# Search among crystals of space group P-3m1 for a set reflectance at 589 nm

Goal: among 11 crystals of space group P-3m1, find one with a reflectance at 589 nm of 60 % (tolerance 2 %). Each candidate is calculated separately in VASP at the PBEsol level.

Earlier calculations give the band gap of each candidate:

```
candidate  band gap (eV)
LaYAl2O6           3.450
ZnCdC2N4           2.130
Al7InAs8           0.000
LaTiAl2O6          0.000
Mg4ZnSnO6          0.561
Al7InP8            0.000
BaHfAs2O8          3.705
LaScAl2O6          3.537
Mg4ZnHgO6          1.171
LaAl2BiO6          2.118
LaLuAl2O6          3.228
```

Choice of candidate uses a trend from earlier results: among crystals of space group P-3m1, those with a larger band gap mostly have a lower reflectance at 589 nm. Beginning with LaAl2BiO6 gives 16 %. The result is below target. Next comes Al7InAs8, whose band gap is smaller at 0.000 eV, and it gives 60 %. Match found. The search ends with this crystal.